The question addressed here is what share of Ta replaced by Zr gives Ta2NbCN2 (Amm2) a lattice parameter a of 2.9168 Å, to within 0.0020 Å. Each step is a calculation with PBEsol, carried out in VASP. The available settings are limited to 0, 8.33, 12.5 and 25 %.

At 12.5 %, the starting point, the result is 2.9220 Å. Too high so far. To establish the direction, a second point is taken at 8.33 %, which yields 2.9174 Å. As this is close enough to the target of 2.9168 Å, no further runs were needed.